Which value of the strain along [001] under uniaxial stress gives BaTiO3 (P4mm) the required minimum direct gap

The task: find the strain along [001] under uniaxial stress at which BaTiO3 (P4mm) has a minimum direct gap of 2.367 eV, give or take 0.007 eV. Each trial is a PBE calculation run in FLEUR. For this exercise, a calculation can be done at -3, -2, -1 and 0 %, but not in between or beyond these values.

The first run, at −1 %, gives 2.330 eV. The result falls short, and we do not yet know which way to move. Trying −2 % gives 2.286 eV. The last two runs define a straight line that meets the target at around −0.2 %. At 0 %, the closest setting, we get 2.370 eV. This is within the tolerance, so the search ends here.